Using UPET 0.3.1 with PET-OMat-S, we determine the share of Mo replaced by Cr at which the elastic constant C44 of TiMoN2 (P-6) comes to 114.11 GPa, allowing a tolerance of 2.00 GPa. Runs are limited to 0, 33.3, 66.7 and 100 %, and no intermediate settings are available.

At 33.3 %, the starting point, the result is 120.78 GPa. This is too high, and a single run does not show which way to go, so a second run is made at 0 %. It gives 141.23 GPa. Since the last step moved away from the target, the next setting is 100 %, in the opposite direction. The result is 109.31 GPa. Since the results at 33.3 % and 100 % bracket the target, we choose 66.7 %, which lies between the two, and obtain 115.37 GPa. The target value is thus reached within the tolerance, and the search ends at this point. Between the runs, the value 114.11 GPa itself would correspond to roughly 73.6 %.